The question addressed is which of 10 crystals that contain barium has a mean nearest-neighbour distance of 2.20 Å, within 0.03 Å. The mean nearest-neighbour distance is calculated one candidate at a time with r2SCAN in the unnamed plane-wave code. The following table gives the mean atomic mass, already known, for each candidate.

\begin{tabular}{lr}
\hline
candidate & mean atomic mass (u) \\
\hline
BaCaRuBO6 (F-43m) & 38.53 \\
Ba2ScSbO6 (Fm-3m) & 53.74 \\
Ba2NbRuO6 (Fm-3m) & 56.46 \\
Ba2PbBiS6 (C2/m) & 88.32 \\
Ba3Ca3InBiO2 (P-4m2) & 88.80 \\
Ba3Hf2PbO9 (P4/mmm) & 74.68 \\
Ba6Ni5S15 (R32) & 61.47 \\
BaMo3Te3 (P6\_3/m) & 115.43 \\
Ba2NaOsO6 (Fm-3m) & 58.39 \\
BaCuGe3 (I4mm) & 83.75 \\
\hline
\end{tabular}

The selection is guided by a trend seen in earlier results for crystals that contain barium: where the mean atomic mass is higher, the mean nearest-neighbour distance is mostly larger as well. A first calculation was made for Ba3Hf2PbO9, giving 2.27 Å. That is too high, so the next candidate should have a lower mean atomic mass: Ba6Ni5S15, with a mean atomic mass of 61.47 u. It gives 2.48 Å. Contrary to the rule of thumb, Ba6Ni5S15 gave a value further from the target, which shows that the mean atomic mass does not decide the matter alone. The search was then continued. Since the result was too high, Ba2ScSbO6 was chosen next for its lower mean atomic mass of 53.74 u. A value of 2.19 Å was obtained. The result matches the target, 2.20 Å, and this crystal is accepted. The search is completed after three runs.